The question is which biaxial strain in the (100) plane brings the strain normal to the plane of ZrHfSn2Pb4O12 (Amm2) to 0.27 %, within 0.06 %. Each run uses PET-OMAD-S in UPET. Only the settings -1, -0.5, +0.5 and +1 % are available for runs.

At +0.5 %, the result is -0.30 %.
The current value is too low. As a crystal that is stretched in a plane usually gets thinner across it, the search steps to -1 % and obtains 0.62 %.
On a straight line through the last two points, the target lies at about -0.43 %. A run at the nearest setting, -0.5 %, gives 0.31 %.
This is within tolerance of the target, 0.27 %, and the search ends after three runs.

The runs above, in sequence:

\begin{tabular}{lr}
\hline
strain (\%) & normal strain (\%) \\
\hline
0.5 & -0.30 \\
-1 & 0.62 \\
-0.5 & 0.31 \\
\hline
\end{tabular}